### Search of crystals that contain tin for a target bulk modulus

The search covers 11 crystals that contain tin. Target: a bulk modulus of 154.6 GPa, tolerance 5.0 GPa. Each candidate is calculated separately with SevenNet-0 in SevenNet 0.13.0.

Candidate volumes per atom from earlier calculations are tabulated below.

```
candidate          volume per atom (Å³)
Ge5SnN8 (F-43m)                   10.90
NiPd2Sn (Pmmn)                    15.48
HfSnO4 (Cmmm)                     12.65
HfSnS4 (R-3m)                     21.14
TiCo2Sn (Heusler)                 14.12
Co2CuSn (Heusler)                 13.14
CaCuAuSn2 (P-1)                   23.28
Si5GeSn2 (Cmm2)                   23.89
CdSi2SnO6 (C2/c)                  13.30
Sn3TeSe2 (P-3m1)                  29.36
MgZnSn4O10 (Amm2)                 13.59
```

Guide for crystals that contain tin: a larger volume per atom mostly means a lower bulk modulus, according to earlier results.

First run: HfSnO4, giving 181.6 GPa.

Since the value exceeds the target, TiCo2Sn is chosen next for its larger volume per atom of 14.12 Å³. Result: 163.7 GPa.

Joining the last two results by a straight line gives a volume per atom of roughly 14.87 Å³ for the target. The closest candidate left is NiPd2Sn, with 15.48 Å³. It gives 161.5 GPa.

A straight line through the last two results places the target at a volume per atom of about 19.75 Å³. Of the remaining candidates, HfSnS4 is nearest, at 21.14 Å³, and gives 87.7 GPa.

The volume per atom window set by the results and the search rule, 15.48 Å³ to 21.14 Å³, contains no untried candidate, so the search ends without a match. The closest result was for NiPd2Sn, which gave 161.5 GPa.